Calculations with VASP 6.6.1 at the r2SCAN level are used to find the pressure at which N (Pa-3) has a minimum direct gap of 7.30 eV ± 0.05 eV. All structures had been relaxed beforehand using HSE06+D3. The permitted settings are 0, 2, 4 and 8 GPa. No other values can be requested.

The search starts at 8 GPa, which gives 6.95 eV. After the first run, at a boundary setting, the value fell short of the target. The search continues on the one remaining side with 2 GPa, which yields 7.53 eV. A straight line through the last two runs reaches the target at about 4.4 GPa. The nearest available setting is 4 GPa, which gives 7.29 eV. This is within the tolerance, and the search ends.